This section determines the pressure at which Ta3VO10 (Pm) attains a band gap of 1.298 eV, with a tolerance of 0.020 eV. All runs use WC in GPAW. The crystal structures had been relaxed beforehand with a different method, LDA. Runs are possible at 0, 3, 6 and 12 GPa and at no other setting.

The first run, at 0 GPa, gives 1.108 eV. The opening run sat at one end of the range of settings. Its value is too low. This leaves only the settings on one side. The search continues with 6 GPa, which yields 1.293 eV. With this result the target is met within the tolerance. In total the search took two runs.